## Which biaxial strain in the (001) plane gives TiSiO4 (Pnc2) the minimum direct gap we want

The question here is at which biaxial strain in the (001) plane the minimum direct gap of TiSiO4 (Pnc2) reaches 2.65 eV, within 0.01 eV. We answer it with PBE calculations in VASP 6.6.1. Runs can only be done at the following settings: -3, -2, -1 and 0 %.

The first run, at -1 %, gives 2.77 eV. That is too high, and from one run we cannot tell which way to go, so the second run is at -3 %. It gives 2.86 eV. Since that went the wrong way, the next run is at 0 %, on the opposite side. It gives 2.65 eV. That lands within the tolerance, so we are done after three runs.

Below is the complete run log for this search, in the order the runs were made.

```
strain (%),minimum direct gap (eV)
-1,2.77
-3,2.86
0,2.65
```